Finding the share of W replaced by Ta at which Re3W4 (I4mm) has a given lattice parameter c

Find the share of W replaced by Ta for which the lattice parameter c of Re3W4 (I4mm) equals 22.1355 Å, within 0.0090 Å. The calculations use PET-OMat-S and run in UPET 0.3.1. The runs can be done at 0, 5, 12.5 and 25 %. No other settings are possible.

We start at 25 %. The result is 22.3166 Å. Step 2. The value from the first run is too high. That run used an end setting, so all remaining settings lie on one side of it. We take 12.5 % next. The result is 22.2196 Å. Draw a straight line through the last two results. It meets the target near 1.7 %. We run at 0 %, the closest setting. The result is 22.1384 Å. This is within the tolerance, so the search ends.